**Effect of biaxial strain in the (010) plane on the minimum optical phonon frequency of HfO2 (Pca2_1), with a target value in view**

Using PBEsol in VASP, I look for the biaxial strain in the (010) plane at which HfO2 (Pca2_1) reaches a minimum optical phonon frequency of 123.88 cm⁻¹, within 0.50 cm⁻¹. I can run calculations only at the following settings: 0, +0.8, +1.6 and +2.4 %.

The first run, at +2.4 %, gives 114.56 cm⁻¹. My first run used the setting at one end of the range, and its result came out too low. That leaves only settings on one side, so I ran +0.8 % next, which gives 121.21 cm⁻¹. The linear estimate from the last two runs is about +0.16 %. I run the closest setting, 0 %, and get 123.65 cm⁻¹. The value is close enough to 123.88 cm⁻¹, so I end the search after three runs.

All runs from this brief appear below in the order in which they were made.

```
strain (%),min. optical phonon at Γ (cm⁻¹)
2.4,114.56
0.8,121.21
0,123.65
```